The aim here is to find the biaxial strain in the (010) plane at which Cs2Pb2IBr5 (Cmmm) has a minimum direct gap of 1.958 eV, to within 0.007 eV, using HSE06@PBE in GPAW. The structures used here come from a prior relaxation with PBEsol. The choice is restricted to the settings -0.8, 0, +0.8 and +1.6 %, since runs are possible at these values only.

The search begins at 0 %, with a result of 2.039 eV.

The value is above the target. One run alone cannot tell us the direction, so we try -0.8 % next and obtain 1.962 eV. That meets the target: at -0.8 %, the result is 1.962 eV, after two runs in total.